Matching a required band gap within a set of crystals that contain gallium

The search covers 13 crystals that contain gallium and stops at one whose band gap is 2.3 eV, within 0.1 eV. Calculations use WC in SIESTA 5.4.2, one candidate per run. The table below gives the known mean atomic mass for every candidate.

| candidate | structure | mean atomic mass (u) |
|---|---|---|
| GaAlP2 | Cm | 40 |
| GaCd2CuS4 | Cm | 61 |
| Ga2SbAs | P3m1 | 84 |
| AlGaCu2S4 | I-4 | 44 |
| Ga3AlN4 | P-43m | 37 |
| Al2GaAs3 | P3m1 | 58 |
| GaInTe3 | C2/m | 113 |
| Al3GaSb4 | P-43m | 80 |
| GaIn5Sb2As3P | Cm | 95 |
| GaGeBiTe4 | I-4m2 | 123 |
| Al2Ga3InSb6 | P3m1 | 92 |
| Ga2HgS4 | I-4 | 67 |
| Ga2Cu | CdI2 type | 68 |

Earlier results for crystals that contain gallium show that those with a higher mean atomic mass mostly have a smaller band gap. The search uses this to choose the next candidate.

The first candidate is GaInTe3, with a band gap of 0.0 eV. Too low. The next candidate, Ga3AlN4, has a lower mean atomic mass of 37 u and gives 2.3 eV. That is within the tolerance, which ends the search with this crystal.